### A screen of crystals of two elements by minimum direct gap

Here the question is which of 10 crystals of two elements gives a minimum direct gap of 3.23 eV. A deviation of 0.09 eV is allowed. The minimum direct gap is calculated candidate by candidate, using PBEsol+D3 in GPAW. The table below shows the volume per atom for each candidate. These values come from earlier calculations.

```
candidate	structure	volume per atom (Å³)
GaAs	zinc blende	22.635
AlP	zinc blende	20.244
BeSe	zinc blende	16.649
GaN	zinc blende	11.703
Li3Bi	P6_3/mmc	19.843
Li3Sb	P6_3/mmc	18.633
GaP	zinc blende	20.310
ZnSe	zinc blende	21.654
CdS	P6_3mc	23.967
MgSe	rock salt	19.823
```

For crystals of two elements, earlier results link two properties. When the volume per atom is larger, the minimum direct gap is mostly smaller. The search follows this trend.

The search begins with BeSe. The minimum direct gap is 4.39 eV. That is too high. So the next crystal should have a larger volume per atom. The choice is AlP, with a volume per atom of 20.244 Å³. It gives 3.24 eV. The search ends here. This crystal is the one sought.